The question is which biaxial strain in the (110) plane brings the band gap of SiC (zinc blende) to 1.654 eV, within 0.006 eV. Runs with rSCAN in Quantum ESPRESSO are used to find it. The crystal structures had been relaxed with r2SCAN before these calculations. The search is restricted to 0, +0.5, +1 and +1.5 %, since runs are possible at these settings alone.

Starting at 0 %, the calculation returns 1.736 eV. The first run was made at an extreme setting. Its result was too high. This left only the settings on one side as candidates. The next choice was +0.5 %, which gave 1.694 eV. A straight line through the last two runs reaches the target at about +0.98 %. The nearest available setting is +1 %, which gives 1.653 eV. This result lies within the tolerance, so the search ends here.